Using GPAW with r2SCAN+D3(BJ), candidates from 9 crystals that contain indium are calculated one by one until the elastic constant C11 matches 76.3 GPa within 4.0 GPa. Known from earlier calculations, the mean nearest-neighbour distance of each candidate is given in the following table.

```
candidate,mean nearest-neighbour distance (Å)
AlGaInSb3 (P3m1),2.688
Li3In (Fm-3m),2.842
AlGaInAs3 (P3m1),2.487
In4Se3S (P3m1),2.610
In2TeSe (P3m1),2.735
InP (wurtzite),2.541
LiInTe2 (I-42d),2.751
LaInTe3 (P3m1),2.926
AlGaInP3 (P3m1),2.387
```

To pick the next candidate, we use a trend seen in earlier results for crystals that contain indium: a larger mean nearest-neighbour distance mostly comes with a lower elastic constant C11.

1. We start with LiInTe2. Its elastic constant C11 comes out as 36.6 GPa.
2. With the value below the target, In4Se3S is chosen for its smaller mean nearest-neighbour distance of 2.610 Å. It yields 74.3 GPa.

The result for In4Se3S is 74.3 GPa, which meets the target. That makes two runs in all.